The aim is to find the share of Ni replaced by Co at which the volume per atom of Ni4Si3Ge (Pm) equals 11.74 Å³ to within 0.04 Å³. I use PBEsol calculations carried out with VASP 6.6.1. The settings available to me were 0, 25, 50, 75 and 100 %, and I have no results in between.

I start at 50 % and obtain 11.92 Å³.

This is too high, and a single run does not show which direction to take, so I run a second calculation at 75 %. It gives 11.82 Å³.

A straight line through the last two runs reaches the target at about 95 %. The nearest available setting is 100 %, which gives 11.63 Å³.

I end this search without a suitable setting. The target of 11.74 Å³ falls between the results of the neighbouring settings 75 % and 100 %, and both lie outside the tolerance. The better of them is 75 %, giving 11.82 Å³. A straight-line estimate between them puts the target near 86 %.